Which of 12 films that contain palladium has a net spin moment per atom of 0.59 μB, within 0.08 μB? Candidates are run in turn with PBEsol in GPAW 26.7.0.

Table of densities of states near the Fermi level for all candidates, taken from earlier calculations:

| candidate | crystal structure | film | DOS within 0.2 eV of the Fermi level (states/eV per atom) |
|---|---|---|---|
| MnPdGe(10-10) | P-62m | 4.1 Å | 0.6 |
| FePdRh2(110) | – | 8 Å, Fe at the surface | 1.4 |
| Ni3Pd2(001) | Immm | 6.6 Å | 1.7 |
| CoPdSn2(10-10) | P-3m1 | 3.4 Å | 1.2 |
| PdPt3Ru(100) | – | 8 Å, Ru at the surface | 1.6 |
| Co3Pd2(001) | C2/m | 4.1 Å | 1.3 |
| MnCoNiPd(110) | Pmm2 | 4.2 Å | 1.1 |
| FeNi2Pd(100) | I4/mmm | 7.3 Å | 1.1 |
| Co2PdRh(001) | – | 9 Å, Rh at the surface | 1.3 |
| NiPd(100) | C2/m | 4.3 Å | 1.7 |
| Fe3Pd(110) | Fm-3m | 8.3 Å | 1.0 |
| Mn2PdPt(110) | Pmmm | 6.6 Å | 0.5 |

The choice of candidates follows a trend seen earlier for films that contain palladium. Where the density of states near the Fermi level is higher, the net spin moment per atom is mostly smaller.

First candidate: FeNi2Pd(100). Calculated net spin moment per atom: 1.19 μB. Too high. Moving to a higher density of states near the Fermi level, FePdRh2(110) (1.4 states/eV per atom) is calculated and yields 1.09 μB. Since the result is above target, Ni3Pd2(001) is chosen for its higher density of states near the Fermi level of 1.7 states/eV per atom. It gives 0.59 μB. That matches the target of 0.59 μB, so this crystal is the one sought. The search is complete after three runs.